## Target minimum direct gap of MgGeN2 (Pna2_1): scan over thickness of a film with (010) faces

Calculations with PBE0@PBE in GPAW 26.7.0 were run for MgGeN2 (Pna2_1) to find the thickness of a film with (010) faces giving a minimum direct gap of 4.27 eV, within 0.01 eV. All structures used here had first been relaxed with PBEsol. The available settings were 6.6, 10, 13.3 and 16.6 Å, and no runs were made at other values.

The search began with a run at 10 Å and a result of 4.15 eV. This came out too low, but one run alone did not show the direction, so a second run followed at 6.6 Å, giving 4.06 eV. The result moved further from the target, so the search switched direction to 13.3 Å, giving 4.23 eV. That moved toward the target without reaching it, and we continued to 16.6 Å, which gave 4.27 eV. This was within the tolerance, and the search ended there.